I look among 12 crystals of space group Pmm2 for one with an effective electron mass of 0.100 mₑ, within 0.020 mₑ. Each candidate is calculated separately with r2SCAN in VASP.

Here is the minimum direct gap of each candidate, as known from previous calculations.

```json
[
  {"candidate": "BaSrTi2O6", "minimum direct gap (eV)": 2.5},
  {"candidate": "Ta2O5", "minimum direct gap (eV)": 3.1},
  {"candidate": "Sr2HfPbO6", "minimum direct gap (eV)": 1.8},
  {"candidate": "RbYSeO", "minimum direct gap (eV)": 1.2},
  {"candidate": "In3AsP2", "minimum direct gap (eV)": 0.7},
  {"candidate": "Zn3HgSe2S2", "minimum direct gap (eV)": 1.1},
  {"candidate": "MgZn3O4", "minimum direct gap (eV)": 1.7},
  {"candidate": "MgHgTeSe", "minimum direct gap (eV)": 0.8},
  {"candidate": "CdPbSeS", "minimum direct gap (eV)": 1.6},
  {"candidate": "In4AsP3", "minimum direct gap (eV)": 0.8},
  {"candidate": "Mg3Zn2Cd3O8", "minimum direct gap (eV)": 1.6},
  {"candidate": "BaSrZr2O6", "minimum direct gap (eV)": 4.1}
]
```

Among crystals of space group Pmm2, earlier results show that a larger minimum direct gap mostly comes with a larger effective electron mass. So I use the minimum direct gap to decide which candidate to try.

1. For BaSrTi2O6, the first candidate, I get an effective electron mass of 0.697 mₑ.
2. This is too high, so I take a crystal with a smaller minimum direct gap next: In3AsP2, whose minimum direct gap is 0.7 eV. It gives 0.050 mₑ.
3. The result is below the target. I therefore choose MgHgTeSe, with a larger minimum direct gap of 0.8 eV, and get 0.101 mₑ.

This is the crystal I was looking for, so the search ends after three runs.